The question was at which biaxial strain in the (001) plane the density of Cu2HgSnSe4 (I-42m) reached 6.446 g/cm³, within 0.008 g/cm³. I answered it with calculations using r2SCAN in VASP. Only the settings -2, -1, 0, +1 and +2 % were available for runs, so I could not check anything in between.

The first run, at 0 %, gave 6.402 g/cm³. The result so far was too low, and stretching a crystal usually lowers its density. That pointed to -1 % as the next setting, which gave 6.445 g/cm³. Since that was close enough to 6.446 g/cm³, no further runs were needed.